We ask at which thickness of a film with (11-20) faces the electron affinity of MgZn2O3 (P3m1) reaches 3.98 eV, within 0.02 eV. PBEsol calculations in VASP 6.6.1 answer this. Calculations are available only at 4.8, 6.5, 8.1 and 9.7 Å.

We start at 9.7 Å. This gives 4.07 eV. The search began at an end of the available settings. That result exceeds the target. The next candidate is 8.1 Å, on the only side left. It yields 3.99 eV. The target is reached within the tolerance. In total, two runs were made.